**Finding the biaxial strain in the (0001) plane that gives AlSb (wurtzite) the wanted mean nearest-neighbour distance**

The question here is what biaxial strain in the (0001) plane brings the mean nearest-neighbour distance of AlSb (wurtzite) to 2.6893 Å, to within 0.0040 Å. Calculations with PBE in Quantum ESPRESSO 7.5 answer it. The settings we could run are -4.5, -3, -1.5 and 0 %. Nothing in between was computed.

Starting point -1.5 %, result 2.6661 Å. Stretching a crystal usually moves its atoms apart. Given that the value is too low, 0 % is the sensible next setting, and it gives 2.6913 Å.

That is within the tolerance, so the search stops here. For exactly 2.6893 Å, interpolation between the runs gives roughly -0.12 %.